The question here is which thickness of a film with (110) faces brings the mean nearest-neighbour distance of NbRh (P4/mmm) to 2.7287 Å within 0.0010 Å. It is answered with r2SCAN calculations in VASP 6.6.1. The choice is limited to 4, 6, 8 and 10 Å, because runs were possible only at these settings.

At 10 Å, the first calculation gives 2.7320 Å.

With the first run at the limit of the range and its value too high, only the settings on the far side were left to try. 6 Å came next and gave 2.7292 Å.

This is within the tolerance, so the search ended after two runs.